# Finding a crystal with a given maximum zone-centre phonon frequency without LO shift among crystals that contain scandium

Task: among 11 crystals that contain scandium, find one whose maximum zone-centre phonon frequency without LO shift is 379.25 cm⁻¹, within 50.00 cm⁻¹. Candidates are computed one after another. We use PET-MAD-S 1.6 in UPET. The volume per atom of every candidate is known from earlier calculations. It is shown below.

\begin{tabular}{lrr}
\hline
candidate & structure & volume per atom (Å³) \\
\hline
Sc2InB3N6 & Amm2 & 10.4 \\
K4ScTaCl12 & R-3m & 28.7 \\
Sc5GaN6 & C2/m & 11.0 \\
ScInBiN3 & I4mm & 13.7 \\
Sc4GaInN6 & C2/m & 11.3 \\
ScTlGe & half-Heusler & 25.5 \\
Sc4Al2GaN7 & I4mm & 10.3 \\
ScTaH2 & Pmmm & 11.3 \\
ScAlGaN3 & P3m1 & 9.6 \\
ScPb2PTe6 & Fm-3m & 32.3 \\
NaScW2O8 & I-4 & 11.7 \\
\hline
\end{tabular}

Earlier results for crystals that contain scandium show a pattern. Those with a larger volume per atom mostly have a lower maximum zone-centre phonon frequency without LO shift. This guides the choice.

The search begins with ScPb2PTe6. It gives 215.33 cm⁻¹. The value is too low. We choose K4ScTaCl12, whose volume per atom is smaller, at 28.7 Å³. It returns 372.55 cm⁻¹. This crystal meets the target of 379.25 cm⁻¹. The search stops here.